Here the question is which of 13 crystals that contain gallium has a band gap of 1.1 eV, within 0.1 eV. To answer it, I calculate the band gap with PBE+D2 in Quantum ESPRESSO, one crystal at a time. Before these calculations, I relaxed the crystal structures with PBE. The mean atomic mass of each candidate is already known and is listed below.

| candidate | structure | mean atomic mass (u) |
|---|---|---|
| Ga4Sb3As | P3m1 | 90 |
| YAl2Ga3N6 | Cm | 36 |
| AlGaIn2O6 | R3 | 42 |
| Al2GaAsP2 | Imm2 | 43 |
| AlGaIn2N4 | Cm | 48 |
| GaIn3N4 | P6_3mc | 59 |
| Sc2Al3GaN6 | C2/m | 27 |
| Y2GaInN4 | P-42m | 52 |
| YGa2N3 | P-3m1 | 45 |
| ScGaO3 | R-3 | 33 |
| AlGaCu2O4 | P2/m | 36 |
| Al2GaInO6 | R3 | 33 |
| Ga4In2Sb3As3 | P3m1 | 92 |

Within crystals that contain gallium, the earlier data show that a higher mean atomic mass usually means a smaller band gap. This guides which crystal I look at next.

For ScGaO3, the first crystal I calculate, the result is 4.2 eV. Since the value is too high, I choose a crystal with a higher mean atomic mass, namely Ga4Sb3As at 90 u. Its result is 0.0 eV. To bring the value up, I go to a crystal with a lower mean atomic mass: GaIn3N4 (59 u). It gives 0.0 eV. Since the value is too low, I choose a crystal with a lower mean atomic mass, namely AlGaIn2O6 at 42 u. Its result is 1.9 eV. From the last two results, a straight line suggests a mean atomic mass near 49 u. I take AlGaIn2N4, the nearest of those left at 48 u, and obtain 0.7 eV. A straight line through the last two results puts the target at a mean atomic mass of about 46 u. Of the crystals left, YGa2N3 comes nearest, with 45 u, and it gives 1.1 eV. This candidate is the one I wanted, found after six runs.